Finding the biaxial strain in the (001) plane at which La2YAl3O9 (Cmmm) reaches a given mean nearest-neighbour distance

Which biaxial strain in the (001) plane gives La2YAl3O9 (Cmmm) a mean nearest-neighbour distance of 2.030 Å, within 0.002 Å? Runs with MACE-MPA-0 in MACE 0.3.16 settle the question. Calculations are available only at the following settings: -1.6, -0.8, 0, +0.8 and +1.6 %.

The run at +0.8 % comes first and gives 2.047 Å. Because stretching a crystal usually moves its atoms apart and the value so far is too high, -0.8 % is the setting to try next. It gives 2.029 Å. This is within the tolerance, which ends the search after two runs. Interpolation between the runs places exactly 2.030 Å at about -0.711 %.